**Selecting from crystals that contain sulfur by volume per atom**

Which of 9 crystals that contain sulfur has a volume per atom of 16.953 Å³ within 0.500 Å³? Volume per atom is calculated one candidate at a time with OFR2 in VASP.

Mean atomic mass, already known, for each candidate:

| candidate | structure | mean atomic mass (u) |
|---|---|---|
| NbS | NiAs type | 62 |
| Cd4TeSeS2 | Cm | 90 |
| Pb2SeS | P4/mmm | 131 |
| Na2AlGaS4 | I-4 | 34 |
| Lu3Sb2S | P-3m1 | 133 |
| AlAgS2 | P3m1 | 50 |
| Cu2HgSiS4 | I-42m | 61 |
| ScAgS2 | P3m1 | 54 |
| ZrSO | P4/nmm | 46 |

Previous results for crystals that contain sulfur mostly pair a higher mean atomic mass with a larger volume per atom, and candidates are chosen accordingly.

1. For ZrSO, the first candidate, volume per atom is 13.557 Å³.
2. Below the target, so a higher mean atomic mass is tried next. NbS, at 62 u, gives 15.381 Å³.
3. Since the result falls short, the next pick has a higher mean atomic mass: Cd4TeSeS2 at 90 u, yielding 27.911 Å³.

The results and the search rule point to a mean atomic mass between 62 u and 90 u. No untried candidate falls inside that range, so the search stops here. The closest was NbS, at 15.381 Å³.